**The lattice parameter a of LiTa2HO6 (R3) as a function of pressure**

I looked for the pressure at which LiTa2HO6 (R3) has a lattice parameter a of 4.772 Å, allowing 0.007 Å either way, and used r2SCAN in the unnamed plane-wave code for every run. The settings are limited to 0, 5, 10 and 20 GPa, so any run has to use one of them.

My first run was at 0 GPa. It gave 4.856 Å. At this point the result was too high. It is known that pressure usually shortens the lattice parameters, and that told me which side to search on. The next setting was 5 GPa, with a result of 4.813 Å. A straight line through the last two runs reaches the target at about 9.8 GPa. The nearest setting available is 10 GPa, and it gave 4.775 Å. Since this lies within the tolerance, no further runs were needed. The search took three runs in total.